Goal: the biaxial strain in the (0001) plane that brings the volume per atom of W2Si (P-31m) to 17.628 Å³, within 0.010 Å³. Each run is a calculation with PBEsol in GPAW. The setup allows runs at -2, -1, 0, +1 and +2 %, with no settings in between or beyond these.

Starting at 0 %, the calculation gives 17.489 Å³. So far the result is too low. It is known that stretching a crystal usually gives it more volume. That points to +1 % as the next setting, and it gives 17.547 Å³.

A linear estimate from the last two points puts the target near +2.4 %. I run at +2 %, the closest setting, and get 17.633 Å³. With this result inside the tolerance, the search is complete after three runs.

The runs described so far are listed below in the order in which they were done.

| strain (%) | volume per atom (Å³) |
|---|---|
| 0 | 17.489 |
| 1 | 17.547 |
| 2 | 17.633 |